# Selecting a crystal from crystals that contain nickel by its maximum atomic spin moment

Using PBE in FLEUR, I calculate the maximum atomic spin moment of 10 crystals that contain nickel one at a time until one reaches 3.280 μB within 0.100 μB. I list below the known density of states near the Fermi level of the candidates, as obtained in earlier calculations.

| candidate | structure | DOS within 0.2 eV of the Fermi level (states/eV per atom) |
|---|---|---|
| Fe2Ni | I4/mmm | 0.81 |
| Ni3Pd2 | C2/m | 1.61 |
| Fe2NiRh | P4/mmm | 1.00 |
| FeNi3 | I4/mmm | 1.01 |
| Ni5Pt | Pmmm | 1.63 |
| Mn2Ni3O5 | R-3m | 0.59 |
| Mn2Fe2Ni3Pd | Pmmm | 1.07 |
| Fe5Ni3Pt2 | R-3m | 1.35 |
| FeNi | CsCl type | 1.58 |
| Ni3Pd | Pmmn | 2.04 |

In earlier results for crystals that contain nickel, the maximum atomic spin moment mostly went down when the density of states near the Fermi level went up. This guides the search.

I start with Fe5Ni3Pt2, which gives 2.917 μB. Too low, so I move to a lower density of states near the Fermi level and pick Mn2Fe2Ni3Pd (1.07 states/eV per atom). The result is 3.316 μB. That matches the target of 3.280 μB within the tolerance, and I stop after two runs.